Finding the pressure that gives ZrTi3O8 (P-4m2) a chosen band gap

Calculations with PBE in VASP are used to find the pressure at which ZrTi3O8 (P-4m2) has a band gap of 2.051 eV. A deviation of up to 0.004 eV is accepted. Only 0, 4, 8, 12 and 16 GPa are possible as settings for the runs.

Starting at 0 GPa, the calculation gives 2.058 eV. The first run used a setting at one end of the range, and its result was too high. Only settings on one side of it remain. The next run uses 4 GPa and gives 2.048 eV. This is within the tolerance. The search is complete. If one interpolates between the runs, exactly 2.051 eV falls at about 2.80 GPa.